**A search of crystals of space group P4/mmm for a given density**

We look for a density of 11.1 g/cm³, within 0.2 g/cm³, among 13 crystals of space group P4/mmm. Each candidate gets its own LDA calculation in SIESTA. The table lists the mean atomic mass of each candidate, which is already known:

| candidate | mean atomic mass (u) |
|---|---|
| ZnCdO2 | 52.4 |
| Al4CuPt | 61.1 |
| HfInN2 | 80.3 |
| Y2PN | 55.7 |
| BaSrZr2O6 | 50.3 |
| Al3Cu2Ru | 51.5 |
| CaZr2PbO6 | 52.6 |
| Sr2ZrHfO6 | 54.1 |
| Ba2TaIrO6 | 74.4 |
| TiCrN2 | 32.0 |
| VPd | 78.7 |
| CuPbTe2 | 131.5 |
| Sr2TiNbO6 | 41.2 |

The choice is guided by earlier results. For crystals of space group P4/mmm, a higher mean atomic mass mostly means a higher density. Y2PN is calculated first and gives 5.2 g/cm³. The result is below the target, so we pick a crystal with a higher mean atomic mass. This is HfInN2, with 80.3 u. It yields 11.1 g/cm³. This crystal meets the target. No further candidates are needed.